The task is to find, among 10 crystals that contain boron, a crystal with a formation energy of -0.43 eV/atom, within 0.05 eV/atom. Each candidate is calculated in turn with rev-vdW-DF2 in VASP 6.6.1. From earlier calculations we already know the volume per atom of each candidate:

```
candidate,structure,volume per atom (Å³)
Al4B2As3N3,P3m1,13.62
AlBN2,Aem2,10.12
AlGaB2P4,Pmm2,16.39
B3PN2,Cmcm,11.04
Y2GaBN4,Pmm2,13.08
InB3P2N2,P3m1,13.92
FeB,I4_1/amd,7.93
Al3InB2N6,Cm,11.76
Ga3B3Sb2N4,P3m1,14.94
B6PN5,P-62m,10.01
```

For crystals that contain boron, earlier results suggest a simple guide: a larger volume per atom usually comes with a higher formation energy.

1. The search begins with AlBN2, which gives -1.10 eV/atom.
2. The value falls short, so we look for a larger volume per atom. Y2GaBN4 has 13.08 Å³ and gives -0.72 eV/atom.
3. A straight line through the last two results puts the target at a volume per atom of about 15.34 Å³. Of the crystals left, Ga3B3Sb2N4 comes nearest, at 14.94 Å³, and gives 0.35 eV/atom.
4. Linear estimate from the last two results: a volume per atom of about 13.58 Å³. The nearest remaining candidate is Al4B2As3N3, with 13.62 Å³, and it gives -0.44 eV/atom.

That meets the target of -0.43 eV/atom, and this crystal is the one we were after.